## The band gap across crystals that contain potassium: finding a match to a target

Using revTPSS in VASP, we calculate the band gap of 12 crystals that contain potassium one at a time until one comes to 3.4 eV, within 0.1 eV. The geometries used here come from an earlier relaxation with PBE.

We already have the mean atomic mass for all candidates. These values are listed here.

| candidate | structure | mean atomic mass (u) |
|---|---|---|
| K2ZrZnSe4 | F-43m | 69 |
| Rb2KScH6 | Fm-3m | 26 |
| KAgMo2C2 | P-6m2 | 60 |
| CsRbKScH6 | F-43m | 31 |
| KLaSn2O6 | P4/mmm | 51 |
| K2TaNbS6 | Pmm2 | 54 |
| RbK3SeO4 | R3m | 38 |
| RbK3SeS4 | R3m | 46 |
| KLaMgMoO6 | F-43m | 39 |
| KSn4P3O12 | R3c | 40 |
| KNiP3O9 | R3 | 24 |
| RbKLa2Te4 | C2/m | 114 |

In earlier results for crystals that contain potassium, candidates with a higher mean atomic mass have mostly had a smaller band gap, which points the search in a useful direction.

We calculate K2ZrZnSe4 first and obtain 1.7 eV. That is too low, so next we take a crystal with a lower mean atomic mass: RbK3SeO4, whose mean atomic mass is 38 u. It gives 1.9 eV. The result lies below the target. We therefore move to Rb2KScH6, with a lower mean atomic mass of 26 u, and obtain 3.5 eV. This result is within the tolerance of the target value, so the search stops, having needed three runs.